In this section, 10 crystals that contain selenium were searched for one with a band gap of 4.16 eV to within 0.09 eV. The runs were made one after another with PBEsol0 in VASP 6.6.1. Relaxation of the crystal structures had been carried out earlier, with r2SCAN. Already known for all candidates was the mean atomic mass, as shown in the following table.

```
candidate	mean atomic mass (u)
CdCu2SnSe4 (I-42m)	84.26
Cd4Pb2Se3S3 (P3m1)	99.76
Mg2TeSe (P4/mmm)	63.80
CdHgTeSe (R3m)	129.89
Mn2SeSO8 (Amm2)	29.07
GaInAg2Se4 (I-4)	89.52
AlCuSe2 (I-42d)	62.12
InAgSe2 (I-42d)	95.16
SiGeSn2Se4S4 (C2)	65.19
TlBiSe2 (R-3m)	142.83
```

Among crystals that contain selenium, a higher mean atomic mass had mostly gone with a smaller band gap in earlier results. The choice of candidates followed this trend.

A first calculation, for GaInAg2Se4, gave a band gap of 1.72 eV. The result fell short of the target, and a candidate with a lower mean atomic mass was chosen, Mn2SeSO8 at 29.07 u. This gave 4.17 eV. It was thus the crystal that had been looked for, with a result matching the target of 4.16 eV.